The question is at which biaxial strain in the (110) plane the minimum direct gap of HfSi2SnO8 (I-4m2) reaches 2.452 eV, within 0.030 eV. It is answered by calculations with PBE in VASP 6.6.1. At settings other than 0, +1, +2 and +3 %, no runs could be done.

The first run, at 0 %, gives 2.634 eV. The first run was made at one end of the available range of settings, and its value was too high. Only settings on one side therefore remain, and the next run, at +2 %, gives 2.373 eV. A straight line through the last two runs reaches the target at about +1.4 %. The nearest available setting is +1 %, which gives 2.509 eV. The target of 2.452 eV falls between the results for +1 % and +2 %, two adjacent settings, and outside the tolerance of both. The result for +1 %, 2.509 eV, is the closer. Connecting the two results by a straight line gives about +1.4 % as the point where the target is reached.